**Minimum direct gap among crystals that contain germanium**

Search across 16 crystals that contain germanium. Target minimum direct gap: 3.15 eV ± 0.20 eV. Each candidate is run with PBEsol in VASP 6.6.1. Mean atomic mass is already known for all candidates:

```
candidate	structure	mean atomic mass (u)
Si3GeO8	Immm	23.74
Ba2SiGeF12	C2/m	37.71
Ca2Ge	antifluorite	50.93
Ge2SnO4	Pbam	46.85
TiGeO4	Pmn2_1	30.75
SiGe5N8	F-43m	35.95
GeSnO4	P2/c	42.56
CsRb5Au2Ge8	Pmm2	95.95
Rb2GeS3	C2/m	56.62
HfSiGe2O8	C2	39.99
ScGaSiGeO7	P1	29.76
ZrHfSiGeO8	I-4m2	41.54
Ag4SiGeS6	P1	60.38
Ti3GeO8	Pm	28.69
BaGe3SnO9	P-6c2	44.14
ZnGeAs2	I-42d	71.96
```

The choice follows a trend seen before in crystals that contain germanium. A higher mean atomic mass there mostly means a smaller minimum direct gap. Run 1, ZnGeAs2: 0.15 eV. Result too low. Next candidate HfSiGe2O8, mean atomic mass 39.99 u, lower than before. Result 4.33 eV. Straight-line estimate for mean atomic mass: 49.02 u. Of the remaining crystals, Ca2Ge (50.93 u) comes closest. Result 0.50 eV. From a linear estimate, the target lies at a mean atomic mass of about 43.36 u. BaGe3SnO9 has 44.14 u and yields 3.04 eV. This crystal meets the target within tolerance. The search stops here.